Which of 17 crystals of space group P4/mmm has a maximum zone-centre phonon frequency without LO shift of 643 cm⁻¹, within 20 cm⁻¹? The maximum zone-centre phonon frequency without LO shift is calculated for one candidate at a time, with PBE in the unnamed plane-wave code. We start from known values of the mean nearest-neighbour distance. Earlier calculations give them for all candidates, as listed below.

| candidate | mean nearest-neighbour distance (Å) |
|---|---|
| HfTa3O8 | 2.1589 |
| CaHfAl2O6 | 1.9812 |
| AlCo2W | 2.5027 |
| ScInN2 | 2.2994 |
| SrEuSe2 | 3.1050 |
| MgIn3 | 3.2308 |
| Pt2SiGe | 2.7158 |
| HfTi2PbO6 | 2.0961 |
| Fe2CoPd | 2.5177 |
| CuSnPF | 2.2624 |
| TiVZn6 | 2.7143 |
| ScPb2SbO6 | 2.1813 |
| K2TaSbO6 | 2.1740 |
| Ti2MnFe | 2.5712 |
| Ba2ZrNbO6 | 2.2433 |
| Al5Cu3Ru2 | 2.5684 |
| ZrNbPb2O6 | 2.2221 |

We choose candidates using a trend in earlier results for crystals of space group P4/mmm. In these, the maximum zone-centre phonon frequency without LO shift is mostly lower when the mean nearest-neighbour distance is larger.

1. For ScInN2, the first candidate, the calculated maximum zone-centre phonon frequency without LO shift is 492 cm⁻¹.
2. The result is below the target. The next choice is HfTi2PbO6, with a smaller mean nearest-neighbour distance of 2.0961 Å. It gives 673 cm⁻¹.
3. A straight line through the last two results puts the target at a mean nearest-neighbour distance of about 2.1298 Å. Of the candidates left, HfTa3O8 comes nearest, with 2.1589 Å. It gives 634 cm⁻¹.

This crystal meets the target. The search took three runs.